# Matching a wanted minimum direct gap within crystals that contain titanium

The 12 crystals that contain titanium are searched for a minimum direct gap of 2.098 eV, within 0.070 eV, by calculating one candidate at a time with PBEsol in SIESTA.

Earlier calculations give the following values of formation energy for the candidates:

```
candidate       structure  formation energy (eV/atom)
TiSnS4                I-4                     -0.7379
ZrTiO4                 Pc                     -3.4291
TiZnF6                R-3                     -3.1339
Zr3TiO8              R-3m                     -3.4110
Rb2TiBr2Cl4          Imm2                     -2.0971
Hf3TiO8             P-4m2                     -3.4953
HfTi3O8              C2/m                     -3.3982
MgTi2O5              Cmcm                     -3.1749
TiAlAu       half-Heusler                     -0.4117
CaTiN2              I-42d                     -1.6953
ZrHfTi2O8            C222                     -3.4652
TiPtGe       half-Heusler                     -0.8553
```

Among crystals that contain titanium, those with a higher formation energy have mostly had a smaller minimum direct gap in earlier results, and the choice of candidates follows this.

For ZrHfTi2O8, the first candidate, the minimum direct gap is 2.208 eV. This is too high, so a crystal with a higher formation energy comes next: HfTi3O8, with -3.3982 eV/atom. It gives 1.907 eV. This is too low, so a crystal with a lower formation energy comes next: ZrTiO4, with -3.4291 eV/atom. It gives 2.933 eV. Since the value is too high, the search moves to a higher formation energy: Zr3TiO8 (-3.4110 eV/atom), giving 2.112 eV. This crystal meets the target 2.098 eV within the tolerance and ends the search after four runs.